Target: an in-plane stress of 1.75 GPa for Ti3Co3SiGe2 (P-62m), within 0.20 GPa. Setting varied: biaxial strain in the (0001) plane. Method: PBE in GPAW. Only the settings -1, -0.5, +0.5 and +1 % can be used here, so any value in between has to be judged from these runs.

At -0.5 %, the result is -1.14 GPa. The current value is too low, and more stretching needs more tensile stress. This points to +0.5 % as the next setting. The run gives 0.94 GPa. From a linear estimate through the last two points, the target should be reached at roughly +0.89 %. Running at the nearest setting, +1 %, gives 1.70 GPa. This is acceptably close to the target of 1.75 GPa, so the search is complete.